We look for a crystal with a degree of spin polarisation near the Fermi level of 45 %, within 2 %, among 13 crystals that contain bismuth. Candidates are calculated one at a time with PBEsol, using GPAW 26.7.0.

Below is a table of the candidates and their known mean atomic mass.

| candidate | mean atomic mass (u) |
|---|---|
| CaMn2Bi2 (P-3m1) | 114 |
| VBiO3 (R3m) | 62 |
| LaScRuBiO6 (R3) | 59 |
| CoNiBi2O6 (P4mm) | 63 |
| LaFe2BiO6 (R32) | 56 |
| VBiTe4 (P2/m) | 128 |
| CaMn2CdBi4 (Pmm2) | 137 |
| CrCoBi2O6 (P4mm) | 62 |
| Ca2HfMnBi4 (P-4m2) | 144 |
| BaMn2Bi2 (I4/mmm) | 133 |
| TiAl2BiO6 (R3) | 41 |
| InCo6BiN2 (P4/mmm) | 71 |
| Al2RuBiO6 (R3) | 46 |

For crystals that contain bismuth, earlier results indicate that the degree of spin polarisation near the Fermi level is mostly lower where the mean atomic mass is higher. The choice of candidates follows this trend.

Starting with TiAl2BiO6, the calculated degree of spin polarisation near the Fermi level is 100 %.

Since the value is too high, the next choice is CaMn2Bi2, with a higher mean atomic mass of 114 u. The result is 56 %.

From the last two results, a straight line reaches the target at a mean atomic mass of roughly 132 u. The remaining candidate closest to this is BaMn2Bi2, at 133 u, and it gives 46 %.

With this result, the search for a crystal near 45 % is complete.